Matching a set band gap for Ba3ZrSn2O9 (P4/mmm) by varying the strain along [001] under uniaxial stress

The aim is to find the strain along [001] under uniaxial stress at which the band gap of Ba3ZrSn2O9 (P4/mmm) reaches 1.393 eV, to within 0.010 eV. This is determined from calculations with PBEsol in Quantum ESPRESSO. The settings open to calculation are limited to -0.5, 0, +0.5 and +1 %.

The initial calculation, at 0 %, returns 1.464 eV. This lies above the target. To establish the direction, a second run is carried out at +0.5 %, which gives 1.413 eV. Continuing in the same direction, the next run at +1 % gives 1.363 eV. The search ends without a match. Settings +0.5 % and +1 % are neighbours whose results bracket 1.393 eV, yet both fall outside the tolerance. Of the two, +0.5 % comes closest at 1.413 eV. Linear interpolation puts the target at roughly +0.70 %.